The question for ZnTe (P6_422) is at which biaxial strain in the (11-20) plane its maximum zone-centre phonon frequency without LO shift reaches 186.9 cm⁻¹, within 2.0 cm⁻¹. We are answering it with PBEsol calculations in VASP 6.6.1. Runs are only possible at -2.4, -1.2, 0, +1.2 and +2.4 %.

First up is the run at 0 %, which gives 203.3 cm⁻¹. Since the value is too high and one run can't show the direction, we checked +1.2 % as well, which gives 195.4 cm⁻¹. A straight line through the last two runs reaches the target at about +2.5 %. The nearest setting we can use is +2.4 %, which gives 186.7 cm⁻¹. That result falls inside the tolerance, which completes the search.